A density of 3.0 g/cm³, to within 0.3 g/cm³, is sought among 10 crystals of space group C2/m. One candidate at a time is calculated with HSE06 in the unnamed code. The following table gives the mean atomic mass, already known, for every candidate.

```
candidate   mean atomic mass (u)
HfZn3AlGa2                  77.3
TaPd5                      118.8
Sc2Al2InN5                  32.9
Ni3Sn4                      93.0
Sr4MnCuO6                   47.1
Cd2Ag3BiO6                  71.1
BaC2                        53.8
MgP2O6                      20.2
TaCu5                       83.1
GdGa3O6                     46.2
```

The choice is guided by earlier results for crystals of space group C2/m, in which the density is mostly higher where the mean atomic mass is higher.

For Sr4MnCuO6, the first candidate, a density of 5.2 g/cm³ is calculated.

As the value lies above the target, MgP2O6 is selected, having a lower mean atomic mass of 20.2 u. It gives 2.9 g/cm³.

This is the crystal that was sought, and the search ends after two runs.